# Search over strain along [0001] under uniaxial stress for a given volume per atom of LaBiO3 (R3c)

The question is which strain along [0001] under uniaxial stress brings the volume per atom of LaBiO3 (R3c) to 16.608 Å³, with a tolerance of 0.010 Å³. It is answered with LDA calculations in CP2K 2026.2. The available settings are limited to -1, 0, +1 and +2 %.

The search begins at -1 %, which gives 16.325 Å³.

So far the result is too low. It is known that stretching a crystal usually gives it more volume. This points to +1 % as the next setting, and it gives 16.513 Å³.

Fitting a straight line to the last two results puts the target near +2.0 %. The run is made at +2 %, the nearest available setting, giving 16.603 Å³.

The value falls inside the tolerance, which ends the search.